## Selecting one of the crystals that contain caesium by its maximum zone-centre phonon frequency without LO shift

Among 10 crystals that contain caesium, we look for one with a maximum zone-centre phonon frequency without LO shift of 262.5 cm⁻¹ ± 8.0 cm⁻¹. Candidates are calculated one by one with PET-OMat-S+D3(BJ) in UPET.

The table lists the volume per atom of each candidate, taken from earlier calculations.

| candidate | structure | volume per atom (Å³) |
|---|---|---|
| CsNaPb2Cl6 | P4/mmm | 37.007 |
| CsRbPb2Cl6 | Pmn2_1 | 32.096 |
| CsMgSb | P4/nmm | 35.231 |
| CsBr | rock salt | 48.132 |
| Cs3La3Si2Br4 | Cc | 39.825 |
| Cs3BrCl2 | Immm | 44.326 |
| CsNaMnH6 | F-43m | 16.005 |
| Cs3La3Si2Cl4 | Cc | 37.200 |
| CsRbPb2Cl6 | P4/mmm | 36.137 |
| CsNaMgSe2 | P-4m2 | 31.615 |

In earlier results on crystals that contain caesium, the maximum zone-centre phonon frequency without LO shift was mostly lower for those with a larger volume per atom. This trend guides the choice.

The first candidate is CsBr, with a maximum zone-centre phonon frequency without LO shift of 72.4 cm⁻¹.

To raise the value, the next choice has a smaller volume per atom: Cs3BrCl2, with 44.326 Å³, giving 114.8 cm⁻¹.

A straight line through the two latest results reaches the target at a volume per atom near 31.068 Å³. CsNaMgSe2 has the closest volume per atom of the remaining crystals, 31.615 Å³, and yields 263.9 cm⁻¹.

This crystal is the match, and the search concludes.